Calculations with MACE-MPA-0 in MACE are used to find, among 12 crystals of the CdI2 type, one whose maximum zone-centre phonon frequency without LO shift is 161.9 cm⁻¹ within 10.0 cm⁻¹. Candidates are taken one at a time.

Values of the mean nearest-neighbour distance for all candidates, obtained in earlier calculations, are collected in the table below.

```
candidate  mean nearest-neighbour distance (Å)
Co2Ir                                     2.51
Ta2B                                      2.26
Ni2Pd                                     2.51
TiMo2                                     2.71
PtTe2                                     2.72
Zr2N                                      2.28
BaGe2                                     2.89
W2C                                       2.13
MnFe2                                     2.45
Ni2Rh                                     2.52
Ta2C                                      2.19
Co2Pd                                     2.50
```

Among crystals of the CdI2 type, a larger mean nearest-neighbour distance has mostly gone with a lower maximum zone-centre phonon frequency without LO shift in earlier results, and the choice of candidates is guided by this. For TiMo2, the first candidate, the maximum zone-centre phonon frequency without LO shift comes out at 235.2 cm⁻¹. This is too high, so the next candidate has a larger mean nearest-neighbour distance: BaGe2, with 2.89 Å. It gives 170.1 cm⁻¹. The search therefore ends here, after two runs, with this crystal as the answer.